### Finding the strain along [010] under uniaxial stress that gives TiPt3Si3Ge (Pm) the density we want

At what strain along [010] under uniaxial stress does the density of TiPt3Si3Ge (Pm) reach 10.202 g/cm³, to within 0.007 g/cm³? In this example we answer that question with PBE calculations in CP2K. Runs are possible at -2, -1, 0, +1 and +2 %, and at no other settings in between or beyond these.

Our first calculation is at 0 %. The result is 10.273 g/cm³. At the moment the value is too high. It helps to recall that stretching a crystal usually lowers its density. Following this, we choose +1 %, and the result is 10.239 g/cm³. Using a linear estimate based on the last two runs, the target should lie at about +2.1 %. We try +2 %, the nearest available setting, which gives 10.205 g/cm³. The result is close enough to the target value of 10.202 g/cm³, so no further runs are needed.